## Search among crystals of space group R-3m for a target mean nearest-neighbour distance

MS0 calculations in VASP are run one candidate at a time to find which of 10 crystals of space group R-3m has a mean nearest-neighbour distance of 2.403 Å, within 0.010 Å. For every candidate, the mean atomic mass is known in advance:

```
candidate,mean atomic mass (u)
Mg3Cd2O5,37.77
TiNiSi4,36.48
Lu2C,120.65
YZrN2,52.04
LuZrN2,73.55
HfNiSi4,58.25
AgBiTe2,143.01
LaZrN2,64.54
GaIr,130.97
ZrNiSi4,43.71
```

For crystals of space group R-3m, earlier results indicate that the mean nearest-neighbour distance is mostly larger where the mean atomic mass is higher, which informs the choice of candidate.

First, YZrN2 is calculated, giving 2.332 Å. LaZrN2 follows, as its mean atomic mass of 64.54 u is higher and the last result was too low. The result is 2.373 Å. Using a straight line through the last two results, the target mean atomic mass is about 73.69 u. Among the remaining candidates LuZrN2 is closest, at 73.55 u, and yields 2.309 Å. Contrary to the rule of thumb, the value for LuZrN2 is further from the target, so more than mean atomic mass matters. The search proceeds. Since the result is too low, Lu2C is chosen for its higher mean atomic mass (120.65 u). It gives 2.402 Å. That value lies within the tolerance, and the search among crystals ends here after four runs.